This search looks for the pressure that gives Mo2SiGe3 (Pm) a volume per atom of 14.57 Å³, allowing 0.05 Å³. All runs are done in VASP with r2SCAN. The available settings are restricted to 0, 5, 10 and 15 GPa.

Run 1 is made at 0 GPa. Result: 15.31 Å³. 10 GPa is chosen next because the value so far is too high and pressure lowers the volume per atom. It gives 14.56 Å³.

The value is within the tolerance. The search ends. By interpolation, the value would equal 14.57 Å³ exactly at about 9.87 GPa.